The goal is a lattice parameter a of 3.772 Å for Li2TiMoO6 (P4/mmm), with a tolerance of 0.005 Å. We vary the pressure and calculate each case with PET-MAD-S 1.6 in UPET. The available settings are limited to 0, 5, 10 and 20 GPa. Other settings cannot be computed.

The first run, at 0 GPa, gives 3.827 Å.

Here the result is too high. Since pressure usually shortens the lattice parameters, we can tell where to look rather than guess. The next run uses 10 GPa, and it yields 3.769 Å.

That is close enough to 3.772 Å, and we can stop here.

If we interpolate between the runs, 3.772 Å is reached exactly at roughly 9.48 GPa.